Here the target is a mean nearest-neighbour distance of 1.9293 Å for Ga2O3 (R-3c), within 0.0004 Å, and the quantity we vary is the strain along [0001] under uniaxial stress. Calculations are done with PET-OMAD-S in UPET 0.3.1. Keep in mind that calculations are available only at -2, -1, 0, +1 and +2 %, so the answer has to be one of these settings.

The first run, at 0 %, gives 1.9317 Å. So far the result is too high. Recall that stretching a crystal usually moves its atoms apart. Following that, we try -2 % next and obtain 1.9277 Å.

Drawing a straight line through the last two results, we expect the target at about -1.2 %. The nearest setting we can use is -1 %, and it gives 1.9296 Å. This meets the target of 1.9293 Å within the tolerance, so no further runs are needed.